# Adjusting shear strain between [100] and [010] to reach a chosen band gap for GaAlSb2 (Pmc2_1)

This search looks for the shear strain between [100] and [010] giving GaAlSb2 (Pmc2_1) a band gap of 0.92 eV, with a tolerance of 0.01 eV. Each run is an HSE06@PBE calculation in GPAW. These runs used structures relaxed previously with PBE. Runs can only be done at 0, +1.8, +3.6 and +5.4 %. Nothing in between is available.

We begin at 0 %, which gives 0.95 eV. Value too high on the first run, at the limit of the range. With only one side left to try, +1.8 % is the obvious next step. It returns 0.92 eV. That is near enough to 0.92 eV. Search finished after two runs.